The question is at which thickness of a hydrogen-capped film with (110) faces the electron affinity of SnC (zinc blende) reaches 2.236 eV, within 0.020 eV. I answered it with r2SCAN calculations in VASP. The settings available are 5.4, 7.2, 9 and 10.8 Å. No other values can be run.

Starting at 10.8 Å, the run gives 2.740 eV.

Too high on the first try, and that try was already at one end of the range. So the remaining candidates all lie on one side, and the next run uses 9 Å, giving 2.591 eV.

We moved toward the target but didn't reach it, so I continued to 5.4 Å, which gives 2.246 eV.

This is within tolerance. The answer is 5.4 Å, giving 2.246 eV, found after three runs.